**Search among crystals of space group R-3 for a target band gap**

Target: band gap of 3.376 eV (tolerance 0.100 eV). Candidates: 9 crystals of space group R-3. Method: PBEsol+D3(BJ), SIESTA 5.4.2, one candidate per run.

Earlier calculations give the following volume per atom for each candidate.

```
candidate	volume per atom (Å³)
GaInS3	19.80
ZnSnO3	11.35
Al2O3	8.89
MgGeO3	9.83
AlGaS3	17.37
ZnGeO3	9.85
CdGeO3	11.34
ZnSiO3	8.87
ZnCdC2O6	10.23
```

Earlier results for crystals of space group R-3 show that those with a larger volume per atom mostly have a smaller band gap. This guides the choice of candidates.

Candidate 1: ZnSnO3, result 1.303 eV. Below target. A candidate with a smaller volume per atom is taken: ZnSiO3, volume per atom = 8.87 Å³, giving 4.247 eV. Fitting a straight line to the last two points gives a volume per atom of about 9.60 Å³. MgGeO3, at 9.83 Å³, is the nearest match left. It yields 3.656 eV. A straight line through the last two results puts the target at a volume per atom of about 10.28 Å³. Of the candidates left, ZnCdC2O6 comes nearest, at 10.23 Å³, and it gives 3.415 eV. With 3.415 eV, ZnCdC2O6 meets the target of 3.376 eV after four runs.